Target: a mean nearest-neighbour distance of 2.09 Å, within 0.03 Å. Candidates: 11 crystals of space group P-6m2. Method: PBEsol in VASP 6.6.1, one calculation per candidate. The table below gives the known mean atomic mass of each candidate.

```
candidate  mean atomic mass (u)
Ru5Mo                     100.2
WMoN2                      77.0
AlAg2BC2                   46.3
Cu2PdSn                    88.1
NbWCN                      75.7
BaZnGeSb2                 103.8
LaZnGa                     91.3
AlSb2P3                    60.6
ZnCo6P4                    49.4
KZnInH6                    25.0
Ag4Bi3Sb                  147.5
```

Among crystals of space group P-6m2, a higher mean atomic mass has mostly gone with a larger mean nearest-neighbour distance in earlier results. That is used here to pick candidates.

We start with ZnCo6P4. Its mean nearest-neighbour distance comes out at 2.25 Å. Too high, so the next pick has a lower mean atomic mass. That is KZnInH6, at 25.0 u, and it comes out at 1.80 Å. A linear estimate from the last two results points to a mean atomic mass of about 40.7 u. The closest remaining candidate is AlAg2BC2 (46.3 u), which gives 2.10 Å. That is a match, which ends the search after three runs.